# Setting the lattice parameter b of Hf (hcp) by varying the share of Hf replaced by Ti

We look for the share of Hf replaced by Ti that brings the lattice parameter b of Hf (hcp) to 5.45 Å, allowing a tolerance of 0.02 Å. The calculations use PET-MAD-S 1.6 in UPET. Calculations are available only at 0, 25, 50, 75 and 100 %, so the answer has to be one of these settings.

The first run, at 0 %, gives 5.55 Å. Too high at the outermost setting: the remaining candidates all lie on one side. Moving to 50 %, we obtain 5.30 Å. A straight line through the last two runs reaches the target at about 20 %. The nearest available setting is 25 %, which gives 5.44 Å. That settles it: 25 % gives 5.44 Å, close enough to 5.45 Å.